To determine at which biaxial strain in the (100) plane the density of YNbSi2O8 (I-4) comes to 5.025 g/cm³ (within 0.007 g/cm³), we performed a series of PBEsol calculations with VASP. Runs can be carried out only at -0.75, 0, +0.75 and +1.5 %, with no intermediate settings.

A first calculation at 0 % gives a value of 5.117 g/cm³. So far the value is too high. It is known that stretching a crystal usually lowers its density, and the search therefore continues with +0.75 %, for which we obtain 5.073 g/cm³.

From a straight line through the last two points, the target should lie at roughly +1.57 %. The run at +1.5 %, the nearest setting available, yields 5.030 g/cm³. With this result inside the tolerance, the search stops, having taken three runs in total.